Worked exercise: using PET-OMAD-S in UPET, determine the pressure for which the basal-plane lattice thermal conductivity at 300 K of SiO2 (P3_121) equals 6.39 W/(m K) to within 0.20 W/(m K). The calculations can be carried out only at the following settings: 0, 2, 4 and 8 GPa.

At 0 GPa the calculation gives 4.29 W/(m K).
With the first run made at a limit of the range and its value too low, settings on only one side are left for consideration. 4 GPa is selected next. The result is 6.81 W/(m K).
Since the target falls between the values found at 0 GPa and 4 GPa, we try 2 GPa, which sits between them, and obtain 5.74 W/(m K).
Between 2 GPa and 4 GPa there are no further settings, and although their results straddle 6.39 W/(m K), neither is close enough. We report 4 GPa as the closest, at 6.81 W/(m K). Drawing a straight line between the two results, the target would be met at about 3.2 GPa.